I ask which of 11 crystals of space group P-6m2 has an effective hole mass of 0.67 mₑ, within 0.04 mₑ, and calculate the effective hole mass for one candidate at a time with LDA in VASP.

I list the band gap of each candidate as found in earlier calculations.

| candidate | band gap (eV) |
|---|---|
| Sc2AlGaO6 | 3.325 |
| WMoS4 | 0.770 |
| MoTeSe | 0.574 |
| Lu2GaInO6 | 2.070 |
| Mg2IBr3 | 1.503 |
| LaScO3 | 1.381 |
| Lu2AlGaO6 | 2.827 |
| La2ScAlO6 | 3.141 |
| MgCdPF | 0.403 |
| MoSeS | 0.696 |
| ScAlBi2O6 | 1.100 |

In earlier results for crystals of space group P-6m2, crystals with a larger band gap mostly had a larger effective hole mass. I rely on this when picking the next candidate. The first candidate is Mg2IBr3, and its effective hole mass comes out as 1.67 mₑ. Too high. I therefore pick MgCdPF, whose band gap is smaller at 0.403 eV, and obtain 0.66 mₑ. This crystal meets the target of 0.67 mₑ, so the search ends here.